## Finding the thickness of a film with (010) faces that gives ZnGeN2 (P2_1/c) a chosen mean nearest-neighbour distance

For ZnGeN2 (P2_1/c), we search for the thickness of a film with (010) faces that brings the mean nearest-neighbour distance to 1.863 Å, allowing a deviation of 0.002 Å. All runs use MACE-MPA-0 in MACE. Only the following settings are available for runs: 6.4, 9.6, 12.7 and 15.9 Å.

We begin at 15.9 Å and obtain 1.894 Å. The result at the extreme setting exceeds the target, which leaves settings on a single side. Of these, 12.7 Å is the next to run, and it returns 1.890 Å. The change was in the right direction but too small. Going further, to 9.6 Å, we find 1.882 Å. Not far enough yet. The next setting along the same direction is 6.4 Å, and it gives 1.863 Å. This result is close enough to the target of 1.863 Å, and we stop here after four runs.